## Minimum direct gap across crystals that contain silicon: searching for a target value

To find which of 17 crystals that contain silicon has a minimum direct gap of 5.26 eV within 0.20 eV, I calculated the minimum direct gap for one candidate at a time with r2SCAN in VASP.

Previous calculations have already provided the mean nearest-neighbour distance of all candidates, as shown here:

```
candidate   structure  mean nearest-neighbour distance (Å)
LiInSi2O6        C2/c                                 1.71
Si10GeSn5          P2                                 2.46
YNbSi2O8        I-4m2                                 1.72
ZrSiSn2O6        Amm2                                 1.87
BeSiN2           P3m1                                 1.72
YInSi2O7           C2                                 1.73
Si7PbC8         F-43m                                 1.91
SiSe2          P3_121                                 2.30
ZrSiO4       P2_12_12                                 1.81
NbSi2BiO8       I-4m2                                 1.73
SnSiO4           P321                                 1.74
SiGeO4             P1                                 1.65
RbAlSiO4         P6_3                                 1.84
SiGe7            Amm2                                 2.43
Zn4SiGeO8        P3m1                                 1.81
HfSiO4         I4_1/a                                 1.73
TaAlSiGeO8      I-4m2                                 1.73
```

Among crystals that contain silicon, a larger mean nearest-neighbour distance has mostly gone together with a smaller minimum direct gap in earlier results, and we can use that to pick candidates.

The first candidate is TaAlSiGeO8, and its minimum direct gap comes out at 4.73 eV. We are below the target, so I chose SiGeO4, which has a smaller mean nearest-neighbour distance (1.65 Å). The calculation gives 5.14 eV. So this crystal is the one, found after two runs.